Finding the pressure that gives PbS (rock salt) the wanted maximum zone-centre phonon frequency without LO shift

At what pressure does PbS (rock salt) reach a maximum zone-centre phonon frequency without LO shift of 86 cm⁻¹, within 2 cm⁻¹? To find out, I run calculations with PBEsol in Quantum ESPRESSO 7.5. For reference, the settings that can be run are 0, 1.5, 3 and 4.5 GPa. Values in between cannot be computed directly.

I start at 0 GPa, which gives 69 cm⁻¹.

The value from the first run, taken at an end of the range, was too low. The settings left to try all lie on the same side of it. Of these, 3 GPa is next, with a result of 101 cm⁻¹.

From the last two runs, a linear estimate gives 1.6 GPa. The closest setting available is 1.5 GPa, and it gives 87 cm⁻¹.

The target of 86 cm⁻¹ is now met within the tolerance, so the search ends after three runs.

Below is the full list of these runs, in the order in which they were run.

| pressure (GPa) | max. phonon at Γ, no LO shift (cm⁻¹) |
|---|---|
| 0 | 69 |
| 3 | 101 |
| 1.5 | 87 |